**Finding the biaxial strain in the (11-20) plane that gives NaScF4 (P-6) a chosen density**

This section determines the biaxial strain in the (11-20) plane that brings the density of NaScF4 (P-6) to 3.620 g/cm³ within 0.005 g/cm³. The calculations use PET-OMat-S in UPET 0.3.1. The calculations cover only the settings -1, 0, +1 and +2 %.

The search opens with a run at +1 %. It yields 3.580 g/cm³. The value so far is too low. Since stretching a crystal usually lowers its density, the next run moves to 0 %, which gives 3.611 g/cm³. Still short of the target after a step in the right direction, we go on to -1 % and obtain 3.637 g/cm³. The settings -1 % and 0 % are neighbours, and the target 3.620 g/cm³ lies between their results, yet neither result falls within the tolerance. The closer of the two is 0 %, with 3.611 g/cm³. A straight line between the two results reaches the target at about -0.3 %.